Which of the crystals of space group R-3m meets a Fermi velocity target

Target Fermi velocity 13.82 ×10⁵ m/s, tolerance 0.30 ×10⁵ m/s, among 11 crystals of space group R-3m. Calculations one candidate at a time, WC in SIESTA 5.4.2. Known mean nearest-neighbour distance per candidate, taken from previous calculations:

```
candidate  mean nearest-neighbour distance (Å)
GaInBi2                                 3.0035
Cd2NF                                   2.3760
AlCo                                    2.4739
NiRh                                    2.5681
NiCu2Ag                                 2.5058
TaVC2                                   2.1350
HgAsSe2                                 2.8076
Zn2SeS                                  2.5678
NiPdO2                                  1.9384
NiPd                                    2.5951
AgAu                                    2.8875
```

Earlier results for crystals of space group R-3m show that a larger mean nearest-neighbour distance mostly goes with a higher Fermi velocity. This guides the choice of the next candidate.

First run on Zn2SeS: 3.80 ×10⁵ m/s. Since the value is below the target, AgAu follows, with its larger mean nearest-neighbour distance of 2.8875 Å. It gives 13.78 ×10⁵ m/s. That matches the target within tolerance. The search ends with this crystal.